The aim of this search is to find the biaxial strain in the (010) plane at which the volume per atom of TiSi (Pnma) reaches 14.4 Å³, within 0.1 Å³. Each run is a MACE-MPA-0 calculation in MACE. The set of settings for which runs can be carried out is fixed to -1.5, 0, +1.5 and +3 %.

The first run, at 0 %, gives 14.7 Å³. Because stretching a crystal usually gives it more volume, and the value so far is too high, the workflow moves to -1.5 %. This run gives 14.4 Å³. With this result inside the tolerance, the workflow stops, having used two runs in total.